### Tuning the band gap of B (R-3m) by biaxial strain in the (0001) plane

At which biaxial strain in the (0001) plane does the band gap of B (R-3m) come to 1.330 eV, within 0.030 eV? Calculations with PBEsol in FLEUR answer this. Runs are available only at the following settings: -3, -2, -1 and 0 %.

The first run, at −1 %, gives 1.138 eV. Too low so far. To find out which way to move, a second run is done at 0 %, with a result of 1.318 eV. The run at 0 %, with 1.318 eV, meets the target. The search needed two runs.